Searching crystals that contain indium for a chosen band gap

This search goes through 10 crystals that contain indium to find one with a band gap of 0.528 eV, within 0.020 eV. The band gap is calculated with PBE+D3 in SIESTA, one candidate at a time. For the geometry, the structures were taken as relaxed earlier with PBE+D3(BJ). To guide the choice, the table below gives the known mean atomic mass for every candidate.

| candidate | structure | mean atomic mass (u) |
|---|---|---|
| AlInS3 | Cm | 48 |
| GaIn3TeSe2S | P31m | 91 |
| InS | P6_3/mmc | 73 |
| GaIn3Se4 | Cm | 91 |
| GaIn3S4 | Cm | 68 |
| GaIn3Te4 | Cm | 116 |
| Ga3InSe4 | P3m1 | 80 |
| InTe | P6_3/mmc | 121 |
| Ga3InSe4 | Cm | 80 |
| GaInSe2 | Cm | 86 |

Among crystals that contain indium, those with a higher mean atomic mass have mostly shown a smaller band gap in earlier results. That rule guides the choice here.

1. To start, we calculate InTe and obtain 0.299 eV.
2. That falls short, so the next candidate is GaIn3Te4, with a lower mean atomic mass of 116 u. Its result is 0.152 eV.
3. Contrary to expectation, GaIn3Te4 moved the result away from the target. The mean atomic mass alone does not decide the outcome, and the search goes on. Because the result is too low, we choose GaInSe2, whose mean atomic mass of 86 u is lower. Its result is 0.537 eV.

Here we have found the crystal we wanted, after three runs.